Choice of pressure for a required density in CsI (CsCl type)

We need the pressure that brings the density of CsI (CsCl type) to 4.4 g/cm³, within 0.1 g/cm³. Runs are made with SCAN in GPAW. The run grid is fixed at 0, 2, 4 and 8 GPa. Points between these settings cannot be run.

Start at 4 GPa. Result: 5.4 g/cm³. Current result: too high. From physics, pressure raises the density. So the search moves to 0 GPa. Result: 4.4 g/cm³. That meets the target of 4.4 g/cm³ within the tolerance. No further runs are needed.